**Selection of a crystal of prescribed maximum atomic spin moment from crystals that contain chromium**

The target is a maximum atomic spin moment of 3.54 μB ± 0.08 μB. Among 10 crystals that contain chromium, candidates are calculated one by one using PBE (Quantum ESPRESSO 7.5). From earlier calculations, the candidates have the following mean nearest-neighbour distances:

```json
[
  {"candidate": "BaSrCrBiS6 (F-43m)", "mean nearest-neighbour distance (Å)": 2.6064},
  {"candidate": "Ti2CrN3 (I4/mmm)", "mean nearest-neighbour distance (Å)": 2.0489},
  {"candidate": "YCr2BiO6 (R3)", "mean nearest-neighbour distance (Å)": 2.0849},
  {"candidate": "TiCrO3 (R3c)", "mean nearest-neighbour distance (Å)": 1.9863},
  {"candidate": "CrFePt2P2 (P-62m)", "mean nearest-neighbour distance (Å)": 2.3252},
  {"candidate": "CrWO6 (P4/mmm)", "mean nearest-neighbour distance (Å)": 1.8502},
  {"candidate": "VCrO3 (R3)", "mean nearest-neighbour distance (Å)": 1.9629},
  {"candidate": "Cr2TeSe (P-6m2)", "mean nearest-neighbour distance (Å)": 2.7522},
  {"candidate": "Sr2CrO4 (I4/mmm)", "mean nearest-neighbour distance (Å)": 2.1025},
  {"candidate": "CrAu4 (I4/m)", "mean nearest-neighbour distance (Å)": 2.8740}
]
```

For crystals that contain chromium, a larger maximum atomic spin moment is mostly found together with a larger mean nearest-neighbour distance, according to earlier results. Candidates are chosen accordingly.

Starting with Sr2CrO4, the maximum atomic spin moment is 1.58 μB. The result is too low. Next is a crystal with a larger mean nearest-neighbour distance: CrAu4, with 2.8740 Å. It gives 3.57 μB. The crystal therefore matches the target of 3.54 μB within tolerance, after two runs.